Which of these 12 crystals of two elements reaches a longitudinal speed of sound of 4.6 km/s (within 0.1 km/s)? We check one candidate after another with PBEsol calculations in VASP 6.6.1.

We start from the volume per atom of the candidates, which earlier calculations have already provided.

```
candidate           volume per atom (Å³)
NiRu2 (P-62m)                       12.4
SnC (rock salt)                     13.3
WSn2 (P6_222)                       19.2
CdTe2 (Pa-3)                        30.1
ZrS2 (Fd-3m)                        22.7
YCd (CsCl type)                     25.1
PdTe (zinc blende)                  26.3
Ti3N2 (R-3m)                        10.9
ZrAl (P4/mmm)                       18.8
Ru3W (Pmmm)                         14.0
SiO2 (P4_12_12)                     14.9
VZn3 (Cu3Au type)                   13.3
```

To choose among the candidates, we lean on earlier results for crystals of two elements. In those, a larger volume per atom mostly came with a lower longitudinal speed of sound. The first candidate is SiO2, and its longitudinal speed of sound comes out as 5.5 km/s. To bring the value down, we choose a crystal with a larger volume per atom, namely ZrAl (18.8 Å³). The result is 6.0 km/s. The result for ZrAl went the wrong way, so the volume per atom alone does not decide it. We continue with the search. To bring the value down, we choose a crystal with a larger volume per atom, namely YCd (25.1 Å³). The result is 3.9 km/s. A linear estimate based on the last two results lands at a volume per atom of about 23.0 Å³. The nearest remaining candidate, ZrS2 (22.7 Å³), gives 4.6 km/s. This crystal meets the target of 4.6 km/s within the tolerance, and the search ends.